This section searches 9 crystals of space group I-42m for one whose minimum direct gap equals 3.92 eV, allowing a deviation of 0.10 eV. Each candidate is calculated separately in VASP with r2SCAN.

For each candidate, the mean nearest-neighbour distance has been determined in previous calculations, as summarised in the table below.

| candidate | mean nearest-neighbour distance (Å) |
|---|---|
| ZnAg2SnS4 | 2.410 |
| K2CaSiO4 | 1.976 |
| ZrZnCu2Se4 | 2.447 |
| ZnAg2SiS4 | 2.269 |
| RbScTi2O6 | 2.066 |
| Hf2TiSnO8 | 1.971 |
| ZnAg2GeS4 | 2.330 |
| Cu2HgSiS4 | 2.239 |
| Rb3TaO8 | 1.878 |

Earlier results for crystals of space group I-42m show that those with a larger mean nearest-neighbour distance mostly have a smaller minimum direct gap. This tendency guides the choice of candidates here. The first candidate is Cu2HgSiS4, with a minimum direct gap of 0.70 eV. Since the result falls short of the target, the next candidate is chosen with a smaller mean nearest-neighbour distance. This is Rb3TaO8, with a mean nearest-neighbour distance of 1.878 Å, and its calculation yields 3.96 eV. This crystal is therefore the one that was sought, and the search ends after two runs.